The question is which pressure gives TiTaO4 (Cmmm) a lattice parameter a of 6.5446 Å, with a tolerance of 0.0040 Å. PBEsol calculations in SIESTA settle it. Runs are restricted to 0, 2.5, 5, 7.5 and 10 GPa, and the search is confined to these settings.

At 0 GPa, the first calculation gives 6.6074 Å. It is known that pressure usually shortens the lattice parameters. Because the current value is too high, the next run used 2.5 GPa and obtained 6.5866 Å. By a straight line through the last two runs, the target lies at about 7.5 GPa. Taking the nearest setting, 7.5 GPa, the result is 6.5466 Å. That result is within the tolerance, and the search stops after three runs.